### Finding the biaxial strain in the (001) plane that gives ZnTe (zinc blende) its wanted mean nearest-neighbour distance

For ZnTe (zinc blende), we search for the biaxial strain in the (001) plane that brings the mean nearest-neighbour distance to 2.662 Å, within 0.001 Å. Each run uses Stillinger-Weber in LAMMPS 22 Jul 2025. The available runs use -1.2, 0, +1.2 and +2.4 %, and nothing lies in between.

A first run at -1.2 % returns 2.633 Å.

The current result is too low. Since stretching a crystal usually moves its atoms apart, the next run moves to 0 %, which gives 2.642 Å.

From a straight line through the last two points, the target lies at about +2.7 %. The nearest setting, +2.4 %, gives 2.662 Å.

The result falls within the tolerance, which completes the search.